Which of the 12 films with (001) faces reaches a surface energy of 0.4 J/m², within 0.1 J/m²? The candidates are calculated in turn with PBE, using GPAW. Earlier calculations give the mean nearest-neighbour distance for each candidate, as shown below.

| candidate | crystal structure | film | mean nearest-neighbour distance (Å) |
|---|---|---|---|
| RuGe(001) | P2_13 | 7.3 Å | 2.4837 |
| CoCu2(001) | I4/mmm | 22.5 Å | 2.4971 |
| Si2GeN4(001) | P2_1/m | 13.6 Å | 1.7429 |
| Fe2Ni(001) | I4/mmm | 16.6 Å | 2.4974 |
| Ga2Co(001) | P4/mmm | 11.4 Å | 2.5078 |
| CsGaS2(001) | C2/c | 11.1 Å | 2.6007 |
| NiCu2Sn(001) | Cmcm | 4.3 Å | 2.5341 |
| Mn2As(001) | P4/nmm | 12.6 Å | 2.4761 |
| CsCl(001) | rock salt | 14.2 Å | 3.4974 |
| CaSe(001) | rock salt | 14.9 Å | 2.9499 |
| SiO2(001) | P4_12_12 | 5.3 Å | 1.5873 |
| WSiGe(001) | C2/m | 18.3 Å | 2.6192 |

The choice is guided by earlier results for films with (001) faces, which show that those with a larger mean nearest-neighbour distance mostly have a lower surface energy.

1. The first candidate is SiO2(001), and its surface energy comes out as 1.9 J/m².
2. The value is above the target, which points to a larger mean nearest-neighbour distance. Accordingly, CsGaS2(001) (mean nearest-neighbour distance 2.6007 Å) is calculated and gives 0.4 J/m².

The result falls within the tolerance, and the search among the crystals stops here after two runs.